Matching a target density among crystals of space group Pm

The aim is to find, among 11 crystals of space group Pm, one with a density of 5.5 g/cm³, give or take 0.3 g/cm³. Candidates are calculated one by one with PBE in VASP. For every candidate, the mean atomic mass is known in advance, as the table shows.

| candidate | mean atomic mass (u) |
|---|---|
| TiCo3Ir3Mo | 112.2 |
| Zr3TaSi2Ge2 | 82.0 |
| AlGa2BAs4 | 59.6 |
| In3AsPN | 77.4 |
| Mg5ZnSe5S | 51.2 |
| ScGa2BP4 | 39.9 |
| Ga3AlN4 | 36.5 |
| NiPdPt2Ge4 | 105.7 |
| ZrGe3O8 | 36.4 |
| Zn3Hg2TeSe2S2 | 94.7 |
| K4Si9Sn3P12 | 40.6 |

Earlier results for crystals of space group Pm show that those with a higher mean atomic mass mostly have a higher density, which helps guide the choice.

For the first candidate, ScGa2BP4, the calculated density is 3.4 g/cm³.

Below target. Next is AlGa2BAs4, chosen for its higher mean atomic mass (59.6 u), and it gives 4.7 g/cm³.

By a straight line through the two latest points, the target corresponds to a mean atomic mass of about 71.7 u. We pick In3AsPN, at 77.4 u, and get 5.5 g/cm³.

This crystal meets the target, so the search is done.